The question here is at which thickness of a film with (100) faces the mean nearest-neighbour distance of PtRu3 (Imm2) reaches 2.5673 Å, within 0.0030 Å. We answer it with r2SCAN calculations in the unnamed plane-wave code. Only the settings 4.1, 5.4, 6.8 and 8.1 Å can be computed, and the search is restricted to these values.

Our starting point is 4.1 Å, which gives 2.4673 Å. Because the first run already sat at the end of the range and came out too low, every remaining setting lies on one side of it. We therefore continued with 6.8 Å and obtained 2.5671 Å. This meets the target of 2.5673 Å within the tolerance, so no further runs are needed.